Strain along [0001] under uniaxial stress as a route to a target volume per atom in Y3Pd4 (R-3)

This search looks for the strain along [0001] under uniaxial stress at which the volume per atom of Y3Pd4 (R-3) equals 20.53 Å³, to within 0.02 Å³. All runs are done with MEAM in LAMMPS 22 Jul 2025. A run can be set up at 0, +1.5, +3 and +4.5 %, but not at any other setting.

Starting at 0 %, the calculation gives 20.27 Å³.

So far the result is too low. It is known that stretching a crystal usually gives it more volume. This points to +3 % as the next setting, which gives 20.54 Å³. That meets the target within the tolerance, so the search finishes with two runs.